For 8 crystals that contain tellurium I look for a minimum direct gap of 1.43 eV, allowing 0.02 eV. The minimum direct gap is calculated in VASP with MS2, one candidate after another. The structures used here had been relaxed beforehand with r2SCAN+rVV10, not with the method of the calculations themselves. Known beforehand is the mean atomic mass of each candidate. It is listed here.

```
candidate  structure  mean atomic mass (u)
Pb4TeSe2S         Pm                 143.3
Ge4TeSe2S         Pm                  76.0
SiPbTeC          R3m                  93.7
Sn4TeSe2S         Pm                  99.1
WMo3Te8         Imm2                 124.4
Te2C            Pa-3                  89.1
GeBiSbTe4        R3m                 130.5
WMo3Te6S2       Imm2                 108.5
```

Earlier results for crystals that contain tellurium show that those with a higher mean atomic mass mostly have a smaller minimum direct gap, and I use this to guide the choice.

For WMo3Te8, the first candidate, the result is 0.97 eV. That is too low, so I turn to a crystal with a lower mean atomic mass: Te2C, whose mean atomic mass is 89.1 u. It gives 1.42 eV. This crystal fits 1.43 eV, and it ends the search after two runs.